Calculations with PBEsol in VASP 6.6.1 are used to identify the strain along [001] under uniaxial stress that brings the volume per atom of LiBeP (P4/nmm) to 12.68 Å³, within 0.01 Å³. Calculations can be performed only at the following settings: -0.75, 0, +0.75 and +1.5 %.

An initial calculation at 0 % yields 12.75 Å³.

It is known that stretching a crystal usually gives it more volume. As the value at this stage is too high, the search proceeds to −0.75 %, which gives 12.68 Å³. The target is thereby reached within the tolerance, and the search closes after two runs.